Which of 9 crystals of space group I-42m has a band gap of 0.37 eV, within 0.08 eV? We calculate the band gap for one candidate at a time with r2SCAN in the unnamed code.

The table lists the volume per atom of each candidate from earlier calculations.

<table>
<tr><th>candidate</th><th>volume per atom (Å³)</th></tr>
<tr><td>CdCu2SnTe4</td><td>30.25</td></tr>
<tr><td>Cu2ZnSnS4</td><td>19.81</td></tr>
<tr><td>Zr3GeO8</td><td>11.00</td></tr>
<tr><td>Zn2GaAgS4</td><td>20.50</td></tr>
<tr><td>CdAg2GeSe4</td><td>26.45</td></tr>
<tr><td>CdAg2SiSe4</td><td>25.72</td></tr>
<tr><td>Au3PS4</td><td>21.04</td></tr>
<tr><td>CdAg2SnSe4</td><td>28.03</td></tr>
<tr><td>Th4As3PTe4</td><td>27.42</td></tr>
</table>

The choice follows a trend seen in earlier results for crystals of space group I-42m. When the volume per atom is larger, the band gap is mostly smaller.

The search begins with Au3PS4, which gives 0.00 eV. The result is below the target. Next is Cu2ZnSnS4, whose volume per atom is smaller, at 19.81 Å³. It gives 0.33 eV. This is the one that was looked for. The search stops after two runs.